At what strain along [110] under uniaxial stress does the transverse strain of ZnO (zinc blende) reach 0.622 %, to within 0.090 %? We answer this with PET-MAD-S 1.6 calculations in UPET. Since calculations could be done at -2.4, -1.2, +1.2 and +2.4 % only, the question must be answered among these values.

We begin at -1.2 % and obtain 0.437 %.

The value so far is too low. Since a crystal that is stretched in one direction usually shrinks across it, the next setting to try is -2.4 %, which gives 0.867 %. Neither -2.4 % nor -1.2 % gives a result within the tolerance, although 0.622 % lies between their results and the two are adjacent settings. The best we can report is -1.2 %, with 0.437 %. A linear estimate places the target near -1.7 %.